The Young's modulus of InAs (zinc blende) is to be brought to 90 GPa, within 2 GPa, by adjusting the share of In replaced by Al. Each setting is calculated with PBEsol using Quantum ESPRESSO 7.5. Calculations are available only at the following settings: 0, 25, 50, 75 and 100 %.

The first run, at 100 %, gives 101 GPa. The search proceeds to 50 % and obtains 83 GPa. This follows from the first run, made at the edge of the range, having returned too high a value, which left only one side to explore.

On a straight line through the two latest runs, the target falls at about 69 %. At 75 %, the nearest setting, the value is 91 GPa. The result agrees with the target of 90 GPa within the tolerance, so the search stops here.

The following table gives each of these runs in turn, in the order in which they were carried out.

| share replaced (%) | Young's modulus (GPa) |
|---|---|
| 100 | 101 |
| 50 | 83 |
| 75 | 91 |